The aim here is to find the biaxial strain in the (0001) plane at which the in-plane stress of Ti3O (P312) reaches 4.491 GPa, to within 0.600 GPa. This was done with calculations using PBEsol in Quantum ESPRESSO. In practice, runs were possible at the following settings and no others: -2, -1, +1 and +2 %.

The first run, at +1 %, gives 3.246 GPa. It is known that more stretching needs more tensile stress. As the result up to this point was too low, this pointed towards +2 %, which gave 6.212 GPa. None of the available settings met the tolerance. The target, 4.491 GPa, lies between the results for +1 % and +2 %, two neighbouring settings, and +1 % comes closest with 3.246 GPa. Drawing a straight line between the two results gives an estimate of about +1.4 % for the target.